Runs with LDA+SOC in GPAW 26.7.0 are made on 8 crystals of three elements, one candidate at a time, to find one with an effective hole mass of 1.060 mₑ to within 0.050 mₑ. These runs used structures relaxed previously with r2SCAN.

From earlier work, the band gap of each candidate is as follows.

| candidate | structure | band gap (eV) |
|---|---|---|
| Al2TeSe4 | I4/m | 1.264 |
| Na3BSe3 | C2/c | 1.915 |
| InBN2 | P-4m2 | 0.815 |
| Ga2AsP | Pmn2_1 | 0.856 |
| CsGeI3 | R3m | 0.780 |
| KGeI3 | R3m | 0.902 |
| KSnP | P6_3mc | 0.662 |
| Na3BS3 | C2/c | 2.380 |

Previous results suggest that, for crystals of three elements, the effective hole mass is mostly larger where the band gap is larger. Candidates are picked with this in mind.

We begin with Ga2AsP. Its effective hole mass is calculated as 0.128 mₑ.

Since that is too low, Na3BSe3 is run next for its larger band gap (1.915 eV). It gives 1.421 mₑ.

Since that is too high, Al2TeSe4 is run next for its smaller band gap (1.264 eV). It gives 1.030 mₑ.

That is the one. Three runs in all.